The aim here is to find the share of In replaced by Al at which the mean nearest-neighbour distance of InSe (C2/m) reaches 2.4980 Å within 0.0020 Å, using rVV10 calculations in the unnamed plane-wave code. Runs are available at 0, 25, 50, 75 and 100 % and at no other settings, which means the setting in question can only be one of these.

Starting at 50 %, the calculation gives 2.5282 Å. Since the value is too high and one run cannot indicate the direction, a second calculation is carried out at 100 %, with a result of 2.4930 Å.

With the target enclosed by the runs at 50 % and 100 %, the calculation is repeated at 75 %, in between, yielding 2.4973 Å. This lies within the tolerance, so the search ends here after three runs.

The table below lists every run described above, in the order in which it was carried out.

| share replaced (%) | mean nearest-neighbour distance (Å) |
|---|---|
| 50 | 2.5282 |
| 100 | 2.4930 |
| 75 | 2.4973 |